At which biaxial strain in the (0001) plane does the mean nearest-neighbour distance of BeTe (wurtzite) equal 2.41 Å, within 0.01 Å? vdW-DF-C09 calculations in SIESTA are used to answer this. Runs are available at -2.25, -1.5, -0.75 and 0 % and at no intermediate or further settings.

The run at 0 % is the first and gives 2.44 Å. The result so far is too high. Since stretching a crystal usually moves its atoms apart, the next run used -1.5 %, which gave 2.41 Å. This is sufficiently close to the target of 2.41 Å, so the search ends after two runs.